Setting the lattice parameter c of BaZrAl2O6 (R32) through the choice of pressure

Question: at which pressure does the lattice parameter c of BaZrAl2O6 (R32) reach 13.1401 Å, within 0.0200 Å? We answer it with calculations using SevenNet-l3i5 in SevenNet. The available settings are 0, 4, 8 and 12 GPa. There are no runs at any other setting.

Starting point: 0 GPa, which gives 13.2647 Å. We know that pressure usually shortens the lattice parameters. With the current value too high, that points to 8 GPa, and the run there gives 13.0059 Å. On a straight line through the last two results, the target sits at about 3.9 GPa. At 4 GPa, the nearest setting, we get 13.1265 Å. This lies within the tolerance of the target, and the search is done.